Which of the films that contain antimony comes closest to the wanted work function

The goal is a work function of 4.255 eV, within 0.030 eV, among 9 films that contain antimony. The candidates are calculated one by one with PBEsol in GPAW 26.7.0.

From previous calculations we already know the mean nearest-neighbour distance of each candidate. These values are listed here.

| candidate | crystal structure | film | mean nearest-neighbour distance (Å) |
|---|---|---|---|
| GaPt2Sb(100) | Pmn2_1 | 7.6 Å | 2.512 |
| GaNi2Sb(100) | Pmn2_1 | 7.3 Å | 2.404 |
| Na2Li4InSb(10-10) | R-3m | 5.6 Å | 2.825 |
| ScPdSb(110) | half-Heusler | 11.1 Å | 2.662 |
| GaCoAgSb(100) | Pmn2_1 | 9.4 Å | 2.480 |
| BaCu2SbAs(101) | – | 8 Å, Sb at the surface | 2.609 |
| VGe2Sb(11-20) | R3m | 5.4 Å | 2.515 |
| TiGeSb(100) | P4/nmm | 7.4 Å | 2.678 |
| GeSnSb2(11-20) | R3m | 4.8 Å | 2.807 |

Earlier results for films that contain antimony show that those with a larger mean nearest-neighbour distance mostly have a smaller work function, and this guides which candidate to try next. Starting with ScPdSb(110), the work function is 3.936 eV. Because the result is too low, we choose VGe2Sb(11-20) next, whose mean nearest-neighbour distance of 2.515 Å is smaller. Its value is 4.275 eV. This crystal meets the tolerance, and the search closes after two runs.